**A search among crystals that contain fluorine for a prescribed band gap**

This study searches 8 crystals that contain fluorine for a band gap of 7.5 eV within 0.2 eV. Each candidate is evaluated in turn with RPBE as implemented in Elk 10.4.9. Structural relaxation was carried out beforehand at the PBEsol level.

The table below lists the previously known mean atomic mass of each candidate.

```
candidate         structure  mean atomic mass (u)
Cs2BrF              Heusler                  91.2
YF3                   P-3m1                  36.5
CsBrF6                  R-3                  40.9
InF3                  P-3m1                  43.0
ScF3                  P-3m1                  25.5
LuF3                  P-3m1                  58.0
MgF2                 rutile                  20.8
CsCdF3     cubic perovskite                  60.5
```

Among crystals that contain fluorine, previous calculations show that a higher mean atomic mass generally accompanies a smaller band gap. The selection is informed by this correlation. LuF3 is calculated first and gives 7.2 eV. Since the result lies below the target, the next candidate should have a lower mean atomic mass. The choice is InF3 (43.0 u), giving 3.4 eV. InF3 does not follow the expected trend, as its result lies further from the target. Evidently the mean atomic mass is not decisive on its own, and further candidates are calculated. With the value too low, a lower mean atomic mass is sought, and MgF2 (20.8 u) is selected. It returns 7.4 eV. The result agrees with 7.5 eV within the tolerance, so this crystal is the one sought.